The aim is to find the strain along [001] under uniaxial stress for which Al2SiO5 (Pnnm) has a minimum direct gap of 4.71 eV, to within 0.01 eV. Calculations with PBEsol, carried out in VASP 6.6.1, serve this purpose. The set of permitted settings comprises 0, +1.5, +3 and +4.5 % and nothing beyond these.

At 0 %, the first run produces a value of 4.87 eV.

At the limit of the range the value obtained was higher than required. The search therefore moves inward to +1.5 %, for which the calculation gives 4.80 eV.

Drawing a straight line through the two most recent runs gives an estimate of about +3.4 %. Of the available settings, +3 % lies nearest, and the run there gives 4.71 eV.

This value lies within the tolerance, and the search concludes.

The runs described above are listed in the following table in the order in which they were carried out.

| strain (%) | minimum direct gap (eV) |
|---|---|
| 0 | 4.87 |
| 1.5 | 4.80 |
| 3 | 4.71 |